The task is to identify which of 10 crystals that contain strontium has a minimum direct gap of 1.671 eV, within 0.100 eV. The minimum direct gap is calculated for one candidate at a time with BEEF-vdW in VASP. Earlier calculations provide the volume per atom for each candidate. These values are given in the following table.

| candidate | structure | volume per atom (Å³) |
|---|---|---|
| Sr2SnO4 | I4/mmm | 15.548 |
| Sr2Sb2S3O2 | C2/m | 22.815 |
| BaSrZr2O6 | R3m | 14.966 |
| SrMg2As2 | P-3m1 | 25.747 |
| BaSrCu2S2F2 | P4mm | 18.732 |
| Sr2NbAlO6 | Fm-3m | 12.176 |
| SrHf2PbO6 | Imm2 | 14.144 |
| SrZrN2 | R-3m | 14.827 |
| BaSrO4 | Cmmm | 16.174 |
| Sr2SiO4 | I4/mmm | 12.473 |

Among crystals that contain strontium, a larger volume per atom has in earlier results mostly gone with a smaller minimum direct gap. The choice of candidates is guided accordingly. The initial candidate is Sr2NbAlO6, which gives 3.030 eV. With the result too high, a candidate with a larger volume per atom is selected, namely BaSrO4 at 16.174 Å³. It yields 3.010 eV. Since the result exceeds the target, the next candidate should have a larger volume per atom. This is Sr2Sb2S3O2 (22.815 Å³), which gives 1.297 eV. The result lies below the target, so BaSrCu2S2F2 is taken next because of its smaller volume per atom of 18.732 Å³. It gives 1.683 eV. This crystal meets the target of 1.671 eV within the tolerance and is the one sought.